**A target surface energy among films with (110) faces**

Which of 11 films with (110) faces reaches a surface energy of 0.574 J/m², within 0.080 J/m²? To answer this, the surface energy is computed with PBEsol in VASP for one candidate at a time. The following table gives the mean nearest-neighbour distance of the candidates, taken from calculations made earlier.

```json
[
  {"candidate": "AlInP2(110)", "crystal structure": "Pmc2_1", "film": "10.4 Å", "mean nearest-neighbour distance (Å)": 2.3776},
  {"candidate": "Sc3AlInN5(110)", "crystal structure": "I4mm", "film": "4.5 Å", "mean nearest-neighbour distance (Å)": 2.0842},
  {"candidate": "La(110)", "crystal structure": "fcc", "film": "10.9 Å", "mean nearest-neighbour distance (Å)": 3.5267},
  {"candidate": "Fe3NiB2(110)", "crystal structure": "Fmm2", "film": "7.2 Å", "mean nearest-neighbour distance (Å)": 2.0284},
  {"candidate": "InTe(110)", "crystal structure": "C2/m", "film": "12.4 Å", "mean nearest-neighbour distance (Å)": 2.8986},
  {"candidate": "TiTaAl2(110)", "crystal structure": "Pmmm", "film": "4.6 Å", "mean nearest-neighbour distance (Å)": 2.7384},
  {"candidate": "Nb2Cr2CN(110)", "crystal structure": "P4mm", "film": "6.4 Å", "mean nearest-neighbour distance (Å)": 2.0100},
  {"candidate": "YCdPt(110)", "crystal structure": "I4mm", "film": "12.9 Å", "mean nearest-neighbour distance (Å)": 2.8475},
  {"candidate": "GaCuSe2(110)", "crystal structure": "I-42d", "film": "3.9 Å", "mean nearest-neighbour distance (Å)": 2.3395},
  {"candidate": "NaBr(110)", "crystal structure": "rock salt", "film": "12.5 Å", "mean nearest-neighbour distance (Å)": 2.8955},
  {"candidate": "SrPd2BiP(110)", "crystal structure": "I4mm", "film": "4.4 Å", "mean nearest-neighbour distance (Å)": 2.5199}
]
```

The choice is guided by earlier results for films with (110) faces, where the surface energy is mostly lower when the mean nearest-neighbour distance is larger.

For InTe(110), the first crystal calculated, the surface energy is 0.244 J/m².

Since the result lies below the target, a crystal with a smaller mean nearest-neighbour distance is taken next: TiTaAl2(110), at 2.7384 Å, which gives 2.002 J/m².

Following a straight line through the previous two results, the target should lie at a mean nearest-neighbour distance near 2.8685 Å. Of the crystals not yet calculated, YCdPt(110) (2.8475 Å) is closest, giving 1.002 J/m².

The linear estimate from the last two results is a mean nearest-neighbour distance of about 2.8942 Å. Among those left, NaBr(110) lies closest (2.8955 Å) and gives 0.293 J/m².

No crystal found in the search reaches 0.574 J/m², and the workflow therefore closes after four runs. Following the rule used to choose candidates, and in light of the values already computed, the mean nearest-neighbour distance of the wanted crystal is expected to lie between 2.8475 Å and 2.8955 Å. None of the untried candidates does, so the search ends with NaBr(110)'s 0.293 J/m² as the closest result.